**Search over thickness of a film with (010) faces for a wanted maximum atomic spin moment of TiTaO4 (Cmmm)**

It was to be found at which thickness of a film with (010) faces the maximum atomic spin moment of TiTaO4 (Cmmm) comes to 0.55 μB, within 0.01 μB. For this, calculations were run with PBE in Quantum ESPRESSO. Only 3.4, 6.8, 10.2 and 13.6 Å are available as settings for these runs.

The first run, at 10.2 Å, gave 0.44 μB.

Too low a value was obtained, and one run does not show which way to go. A second run at 3.4 Å gave 0.58 μB.

Since the target falls between the results at 3.4 Å and at 10.2 Å, 6.8 Å was taken next, lying between them. It gave 0.55 μB.

The tolerance is met by this value, so the search was concluded.

All runs described above are listed below in the order in which they were made.

| thickness (Å) | max. spin moment of an atom (μB) |
|---|---|
| 10.2 | 0.44 |
| 3.4 | 0.58 |
| 6.8 | 0.55 |